The question is: what pressure brings the density of Ru (hcp) to 12.46 g/cm³, to within 0.01 g/cm³? The calculations use r2SCAN in the unnamed plane-wave code. Only the following settings can be used in a run: -2, -1, 0, 0.9, 2.1, 4.5, 9, 15, 22.5 and 30 GPa.

The first run, at 30 GPa, gives 13.40 g/cm³. At this point the result is too high. It is known that pressure raises the density. Applying this, the next setting is 9 GPa, and the run gives 12.75 g/cm³. A straight line through the last two runs reaches the target at about -0.37 GPa. The nearest available setting is 0 GPa, and it gives 12.44 g/cm³. The linear estimate from the last two runs is about 0.58 GPa. At 0.9 GPa, the nearest available setting, the result is 12.47 g/cm³. The result meets the target of 12.46 g/cm³ within the tolerance. The search stops here.